## A crystal with a chosen bulk modulus among crystals that contain antimony

The question is which of 14 crystals that contain antimony has a bulk modulus of 66.88 GPa, to within 2.00 GPa. We answer it with PBEsol calculations in VASP, one candidate at a time.

Earlier calculations provide the volume per atom for every candidate, as the following table shows.

```
candidate,structure,volume per atom (Å³)
GaAlSb2,P2/m,29.409
Al3Ga3SbAs3P2,Cm,22.831
Li9Bi2Sb,Immm,17.919
MgZnSi2Sb2As2,C2,25.325
InCu2Sb,P-6m2,18.326
Ga2In2SbAs3,R3m,26.931
Al3Ga3Sb2As3P,Cm,24.184
Ga3Sb2As,Imm2,26.504
Mg3BiSb,C2/m,26.660
In5Sb3P2,R3m,30.794
Ga3InSbAs2P,Pmm2,24.698
Rb2Mg2SbP,P4mm,29.694
Al2BSbAs2,Imm2,21.288
GaTlSb2,P4/mmm,25.779
```

For crystals that contain antimony, earlier results link a larger volume per atom to a lower bulk modulus in most cases, which directs the search.

For Al3Ga3SbAs3P2, the first candidate, we obtain a bulk modulus of 71.98 GPa. To bring the value down, we select Al3Ga3Sb2As3P, whose volume per atom of 24.184 Å³ is larger, and obtain 66.50 GPa. This crystal therefore matches the target of 66.88 GPa, and the search stops after two runs.